The aim is to find, among 14 crystals of the CsCl type, one whose elastic constant C44 comes to 29.94 GPa, within 4.00 GPa. I ran MACE-MPA-0 in MACE 0.3.16 for one candidate at a time. For reference, this table shows the volume per atom of each candidate from earlier calculations.

| candidate | volume per atom (Å³) |
|---|---|
| NbCo | 14.630 |
| MnCo | 11.878 |
| MnNi | 12.628 |
| YAu | 23.501 |
| TiPt | 16.128 |
| LaHg | 30.125 |
| RuGe | 13.840 |
| TaMo | 16.884 |
| TiRu | 14.564 |
| HfCo | 15.599 |
| HfRu | 17.071 |
| ZrRu | 17.603 |
| LiMg | 20.313 |
| MgAg | 18.497 |

In my earlier results for crystals of the CsCl type, those with a larger volume per atom mostly have a lower elastic constant C44. I used this to guide the choice, but only within crystals of the CsCl type. The first candidate was MnNi. Its elastic constant C44 came out as 121.95 GPa. That is too high, so I moved to a crystal with a larger volume per atom: YAu, at 23.501 Å³. It gave 33.04 GPa. The value is close enough to 29.94 GPa, so this crystal is the one I wanted, found after two runs.